At which biaxial strain in the (001) plane does the volume per atom of CuAuPd4Sn2 (Pmmm) come to 16.22 Å³, within 0.02 Å³? I tried to answer this with HSE06 calculations in the unnamed code. The settings available to me were limited to -4.5, -3, -1.5 and 0 %.

My first run, at -4.5 %, gives 15.72 Å³. So far the value was too low. It is well established that stretching a crystal usually gives it more volume, so the next setting to try was -1.5 %, and it gave 16.05 Å³. A straight line through the last two runs reaches the target at about 0.0 %. The nearest setting available is 0 %, and it gives 16.21 Å³. Since this is within the tolerance, there was no need for another run.